### Finding the pressure at which CaMg2Sb2 (P-3m1) reaches a target minimum optical phonon frequency

I looked for the pressure that brings the minimum optical phonon frequency of CaMg2Sb2 (P-3m1) to 84 cm⁻¹, within 1 cm⁻¹, using LDA in GPAW and trying one setting after another. Runs are possible only at 0, 2, 4, 6 and 8 GPa, so that is the set of settings to choose from.

The first setting was 0 GPa, with a result of 80 cm⁻¹. Because the run at the end of the range already gave too low a value, the remaining candidates all lay on one side of it. Of those, 4 GPa was next, and it gave 88 cm⁻¹. The last two runs, joined by a straight line, point to about 2.0 GPa. I ran the nearest setting available, 2 GPa, which came out at 84 cm⁻¹. Since this lies within the tolerance, the search was complete after three runs.